### Picking a candidate from crystals of three elements with a given minimum direct gap

To find which of 11 crystals of three elements has a minimum direct gap of 5.317 eV within 0.100 eV, I calculated the minimum direct gap for one candidate at a time with HSE06@PBE in GPAW. Before these calculations, the structures had been relaxed with a different method, rev-vdW-DF2. The mean atomic mass is already known for every candidate, as listed below.

```
candidate         mean atomic mass (u)
B6AsN5 (R32)                      17.5
WMo3Se8 (P-6m2)                   92.0
CdSn3O4 (C2/m)                    66.6
ZnSnO2 (Pm)                       54.0
SrSnO2 (P4mm)                     59.6
SiSn2S4 (P2_1/c)                  56.2
Na2ICl (Amm2)                     52.1
Sn2H2O (C2/m)                     51.1
Pb8Se7S (Amm2)                   140.2
LiPO3 (R3m)                       17.2
WMoSe4 (Pmma)                     99.3
```

Looking at earlier results for crystals of three elements, the ones with a higher mean atomic mass mostly show a smaller minimum direct gap, so the mean atomic mass serves as a guide in the choice.

The calculation for SrSnO2, the first candidate, gives 1.783 eV.

The result is below the target, so I moved to a crystal with a lower mean atomic mass, namely LiPO3 (17.2 u). That gives 5.285 eV.

So this crystal is the one, found after two runs.